The thickness of a film with (11-20) faces is sought at which the band gap of MgZn2CdS4 (P3m1) comes to 2.537 eV, within 0.030 eV. The band gap is calculated with PBEsol in VASP. Restriction: the setting is limited to 3.9, 5.9, 7.8 and 9.8 Å.

The first run is at 7.8 Å and gives 2.444 eV. The value is too low. One run does not give the direction, so a second run follows at 3.9 Å: 2.913 eV. The results at 3.9 Å and 7.8 Å lie on either side of the target. At 5.9 Å, between the two: 2.545 eV. This is within the tolerance, and the search ends.